For InB7N8 (Cmm2), the pressure was sought at which the calculated volume per atom equals 9.40 Å³ within 0.06 Å³. All runs used rev-vdW-DF2 in Quantum ESPRESSO. At 0, 2, 4 and 8 GPa, and at no other setting, runs could be performed.

At 0 GPa, the initial value is 9.84 Å³. Because pressure lowers the volume per atom, a result that is too high points to 4 GPa as the next setting. That run gives 9.05 Å³. From a straight line through the two most recent results, the target should be met at roughly 2.2 GPa. At 2 GPa, the nearest available setting, the result is 9.37 Å³. With this value inside the tolerance, the search is complete.

The table below collects every run from the preceding text, in the order of execution.

| pressure (GPa) | volume per atom (Å³) |
|---|---|
| 0 | 9.84 |
| 4 | 9.05 |
| 2 | 9.37 |